The question here is at which strain along [010] under uniaxial stress the density of TaW2Mo (P2/m) reaches 16.21 g/cm³, within 0.01 g/cm³. Calculations with PBE in VASP are used to answer it. Calculations are available only at the following settings: -2, -1, 0, +1 and +2 %.

The first run, at 0 %, gives 16.33 g/cm³. The value so far is too high. Since stretching a crystal usually lowers its density, the next setting to try is +1 %, which gives 16.27 g/cm³.

The last two runs, joined by a straight line, suggest about +2.0 %. We therefore try +2 %, the nearest available setting, which gives 16.21 g/cm³. Since this agrees with 16.21 g/cm³ within the tolerance, the search is complete after three runs.